Searching crystals of space group R-3m for a target elastic constant C12

Which of 11 crystals of space group R-3m has an elastic constant C12 of 126 GPa, within 6 GPa? We calculate the elastic constant C12 for one candidate at a time with MACE-MPA-0 in MACE. Previous calculations provide the mean nearest-neighbour distance of each candidate. The table lists them.

```
candidate   mean nearest-neighbour distance (Å)
Mg4InSb                                   2.890
MgAl                                      2.973
LaMgPO                                    2.458
SiGe5N8                                   1.921
NiCu4                                     2.535
YSc2Ga2N5                                 2.223
YSc4N5                                    2.291
Al2FeCo4Mo                                2.487
Mg2PBr                                    2.696
Ni4CuAuSn2                                2.566
VMoN2                                     2.096
```

Earlier results for crystals of space group R-3m show that those with a larger mean nearest-neighbour distance mostly have a lower elastic constant C12. This guides the choice of the next candidate. First we calculate Mg4InSb: the elastic constant C12 is 30 GPa. The value is too low. YSc4N5, with a smaller mean nearest-neighbour distance of 2.291 Å, comes next and gives 83 GPa. The result falls short of the target. We pick a crystal with a smaller mean nearest-neighbour distance, VMoN2 at 2.096 Å, and obtain 198 GPa. Drawing a straight line through the last two results gives a mean nearest-neighbour distance of about 2.218 Å for the target. Next, then, is YSc2Ga2N5 (2.223 Å), with 130 GPa. The search ends with this crystal, which meets the target after four runs.